The 11 films that contain gallium considered here are calculated one at a time with PBE in VASP 6.6.1, until one gives an electron affinity of 3.60 eV within 0.04 eV. The following table gives, for each candidate, the band gap as found in earlier calculations.

```
candidate,crystal structure,film,band gap (eV)
GaIn5As6(010),Cm,19.4 Å,0.3
Al3GaIn2N6(10-10),P31m,4.9 Å,0.7
GaCuS2(11-20),P3m1,3.8 Å,1.9
Ga3In2P5(010),Cm,4.0 Å,1.9
AlGaBiSb(11-20),R3m,4.5 Å,1.0
Ga2PN(11-20),R3m,3.6 Å,2.3
AlGa4P5(100),I-4,17.4 Å,1.2
Ga5As4P(11-20),R3m,6.0 Å,0.4
Ga4InAs5(100),Imm2,8.3 Å,1.0
Ga2Te3(010),Cc,12.9 Å,0.6
Al2Ga2AsN3(010),Cm,5.1 Å,1.1
```

Earlier results for films that contain gallium show that those with a larger band gap mostly have a smaller electron affinity. This guides the choice of candidate.

Starting with GaIn5As6(010), one obtains 4.53 eV. The value lies above the target, so GaCuS2(11-20), whose band gap of 1.9 eV is larger, is calculated next, giving 3.60 eV. This crystal meets the target within the tolerance and is the one sought, found after two runs.